The target is a formation energy of -0.1228 eV/atom for CdSnAs2 (I-42d), to within 0.0005 eV/atom. The setting varied is share of As replaced by P, and each run uses PET-OMat-S in UPET 0.3.1. The data cover the settings 0, 25, 50, 75 and 100 % and no others.

The first run, at 100 %, gives -0.1120 eV/atom.

Too high a value at the very first setting, which lies at one end of the range, leaves settings on one side only. Of these, 75 % is tried next and gives -0.1122 eV/atom.

A further step in the same direction, to 50 %, returns -0.1123 eV/atom.

Moving further in the same direction, to 0 %, gives -0.1227 eV/atom.

The search is complete after four runs, since the result lies within the tolerance.